Among 11 crystals of space group I-4, one is sought whose band gap lies within 0.100 eV of 0.899 eV. Candidates are calculated one after the other, using PBE in GPAW. Structures were relaxed beforehand with r2SCAN. For all candidates, the mean atomic mass is known in advance. It is listed here.

```
candidate   mean atomic mass (u)
Al4SbAs2P                     51
Sc2CdTe4                     102
Si2Ge4SnPb                    84
ZnIn2Te4                     115
LaScTaNbO8                    49
BPO4                          18
LaScTa2O8                     56
Na2HgI4                      108
MgHg4S5                       99
Al2CdSe4                      69
LaScNb2O8                     41
```

For crystals of space group I-4, the band gap mostly falls as the mean atomic mass rises. Earlier results show this. The choice of the next candidate follows it.

The search starts with Sc2CdTe4. The result is 1.424 eV. The result is above the target. The next candidate should have a higher mean atomic mass. Na2HgI4, at 108 u, gives 2.337 eV. The run for Na2HgI4 went the wrong way. The mean atomic mass evidently does not settle the outcome by itself. Since the value exceeds the target, the next candidate is ZnIn2Te4, whose mean atomic mass is higher at 115 u. Its result is 0.936 eV. This crystal is the match. The search took three runs.